The volume per atom of ZrMoN2 (P-6m2) depends on the biaxial strain in the (0001) plane. Which biaxial strain in the (0001) plane gives 12.47 Å³, within 0.01 Å³? PBEsol calculations in VASP are used to find out. Runs are available only at -0.5, 0, +0.5 and +1 %.

First run: +1 %, giving 12.75 Å³. So far the value is too high. The search moves to +0.5 % because stretching a crystal usually gives it more volume. Result: 12.66 Å³.

By a straight line through the last two results, the target lies near -0.56 %. So the next run is at -0.5 %. It gives 12.46 Å³. This is within the tolerance. The search ends.

Runs, in the order made:

<table>
<tr><th>strain (%)</th><th>volume per atom (Å³)</th></tr>
<tr><td>1</td><td>12.75</td></tr>
<tr><td>0.5</td><td>12.66</td></tr>
<tr><td>-0.5</td><td>12.46</td></tr>
</table>